We search 12 crystals that contain hafnium for a formation energy of −0.718 eV/atom within 0.100 eV/atom, calculating each candidate separately with r2SCAN in VASP.

Each candidate already has a mean nearest-neighbour distance from earlier calculations. The table collects these values.

```
candidate            mean nearest-neighbour distance (Å)
HfNbN2 (Imma)                                     2.2151
ZrHfSi3 (Cc)                                      2.5739
Hf2Nb3C2N3 (Imm2)                                 2.2229
HfZnN2 (R-3m)                                     2.2098
Sc3Hf (P-6m2)                                     3.1691
BaSrHfSnO6 (P2/m)                                 2.2132
HfTi2Nb2C2N3 (Imm2)                               2.1817
HfWTe2Se2 (P2/m)                                  2.6549
HfVO4 (P-42_1m)                                   1.9472
ZrHfMoN3 (P3m1)                                   2.2084
KLaHf2O6 (I-42m)                                  2.1802
HfTiTa2Si8 (Pm)                                   2.5153
```

Among crystals that contain hafnium, a larger mean nearest-neighbour distance mostly goes with a higher formation energy, according to earlier results. The search uses this to pick candidates.

The first candidate is HfNbN2, with a formation energy of −1.597 eV/atom.

To raise the value, the next candidate is HfTiTa2Si8, with a larger mean nearest-neighbour distance of 2.5153 Å. It gives −0.393 eV/atom.

That is too high, so the next candidate has a smaller mean nearest-neighbour distance: Hf2Nb3C2N3, at 2.2229 Å. It gives −1.265 eV/atom.

The results so far and the search rule suggest that the wanted crystal should have a mean nearest-neighbour distance between 2.2229 Å and 2.5153 Å. No untried candidate falls in this range, so the search stops here. Across three runs, the closest value is −0.393 eV/atom, for HfTiTa2Si8.